### Finding the volume per atom that gives LiF (rock salt) the wanted pressure

This part concerns LiF (rock salt). Using PBE+D3(BJ) calculations in the unnamed code, I search for the volume per atom at which its pressure is -1.6 GPa, give or take 0.2 GPa. For this question I am limited to the settings 7.995, 8.028, 8.169 and 8.511 Å³, and I cannot place runs between them.

I started at 7.995 Å³, which gives 0.0 GPa. The value so far was too high. Since a smaller volume means a higher pressure, I moved to 8.028 Å³, on the side this points to, and obtained -0.2 GPa. Drawing a straight line through the last two results, I estimate the target at roughly 8.259 Å³. I ran the closest available setting, 8.169 Å³, and got -1.5 GPa. This is within the tolerance, so I stopped the search after three runs.